The workflow varies the biaxial strain in the (100) plane for Ge2Bi2Te5 (Cm). It stops when the calculated volume per atom is within 0.080 Å³ of 31.914 Å³. All runs use PBEsol in VASP. Only the settings -0.8, 0, +0.8 and +1.6 % are available for runs.

The first run is at 0 %. It gives 31.316 Å³. The current value is too low. It is known that stretching a crystal usually gives it more volume. The search therefore moves to +0.8 %, which gives 31.725 Å³.

The last step fell short. The search continues past it, at +1.6 %. The calculation gives 32.137 Å³. For +0.8 % and +1.6 %, the two results lie on opposite sides of 31.914 Å³. These settings are neighbours, so no setting in between can be tried. Neither result is within the tolerance. The closer one is 31.725 Å³, from +0.8 %. Linear interpolation gives an estimate of about +1.17 %.